For Zr2HfNbO8 (P-4m2), I look for the biaxial strain in the (110) plane at which the volume per atom comes to 10.779 Å³, within 0.050 Å³, using PET-OMat-S in UPET. I can run the calculations at -3, -1.5, 0, +1.5 and +3 % and at no other settings.

I start at 0 % and get 11.320 Å³.

The value so far is too high. Since stretching a crystal usually gives it more volume, I move to -3 %, which gives 10.798 Å³.

That is within the tolerance, and the search stops here.